**A search among crystals of three elements for a prescribed effective hole mass**

This search examines 12 crystals of three elements for an effective hole mass of 0.277 mₑ, with a tolerance of 0.040 mₑ. Each candidate is calculated individually with TM, using VASP 6.6.1. The band gap of each candidate is known from earlier calculations and is listed below.

| candidate | band gap (eV) |
|---|---|
| LaNbSe4 (I4_1/a) | 0.9 |
| Pb2Bi2O7 (Fd-3m) | 1.9 |
| LiInS2 (I-42d) | 2.4 |
| Al2AsP (R3m) | 1.4 |
| RbCdP (P4/nmm) | 0.7 |
| ScAl5N6 (P3m1) | 2.9 |
| B2PN (P-4m2) | 0.4 |
| In2Se2S (Cm) | 0.4 |
| CsCdP (P4/nmm) | 0.5 |
| Al2Se2S (Cm) | 1.4 |
| LaNbS4 (I4_1/a) | 1.4 |
| LuSiO (R-3m) | 0.6 |

The choice of candidates is guided by earlier results for crystals of three elements, in which a larger band gap mostly accompanies a larger effective hole mass.

1. Starting with LaNbS4, one obtains an effective hole mass of 1.107 mₑ.
2. This is too high, so a crystal with a smaller band gap is taken next. The choice is RbCdP, with a band gap of 0.7 eV, and it gives 0.500 mₑ.
3. The value is above the target. A smaller band gap is therefore sought, and CsCdP (0.5 eV) is calculated next, giving 0.501 mₑ.
4. The result for CsCdP moved away from the target, contrary to the rule of thumb. The band gap is evidently not the only factor, and the search continues. Since the result is too high, the search moves to a smaller band gap. The candidate B2PN, whose band gap is 0.4 eV, gives 0.264 mₑ.

The search among the crystals is therefore complete, with this crystal meeting the target of 0.277 mₑ.